### Finding a wanted maximum zone-centre phonon frequency without LO shift among crystals of four elements

We search 9 crystals of four elements for one with a maximum zone-centre phonon frequency without LO shift of 622 cm⁻¹, within 10 cm⁻¹. Each candidate is calculated in turn with PET-OMAD-S in UPET.

From earlier calculations, the candidates have the following volumes per atom.

| candidate | structure | volume per atom (Å³) |
|---|---|---|
| La2ZnPtGe2 | P-6m2 | 22.488 |
| Ti2NbW3N6 | P3m1 | 9.915 |
| SiGePbC | P3m1 | 19.702 |
| LiY3Mg3Ag2 | Amm2 | 23.420 |
| NaLiCo2O4 | Pmm2 | 9.495 |
| Sr2VInS6 | Pmm2 | 23.873 |
| HfTiWC3 | P3m1 | 10.707 |
| YScIn2N4 | C2/m | 12.619 |
| Ga2In3Sb4P | R3m | 30.185 |

Earlier work on crystals of four elements shows that their maximum zone-centre phonon frequencies without LO shift mostly fall as their volumes per atom grow, so the volume per atom of a candidate is a fair guide to its maximum zone-centre phonon frequency without LO shift. The search begins with LiY3Mg3Ag2. Its calculated maximum zone-centre phonon frequency without LO shift is 322 cm⁻¹. That falls short. A crystal with a smaller volume per atom is next, namely HfTiWC3 at 10.707 Å³, giving 696 cm⁻¹. A straight line through the last two points reaches the target at a volume per atom near 13.222 Å³. The best match left is YScIn2N4, with a volume per atom of 12.619 Å³, which gives 575 cm⁻¹. The search ends here without a match. Going by the results so far and the rule that guided the search, the crystal we want should have a volume per atom between 10.707 Å³ and 12.619 Å³, but none of the candidates we have not yet tried falls in that range. The closest result was that of YScIn2N4, at 575 cm⁻¹.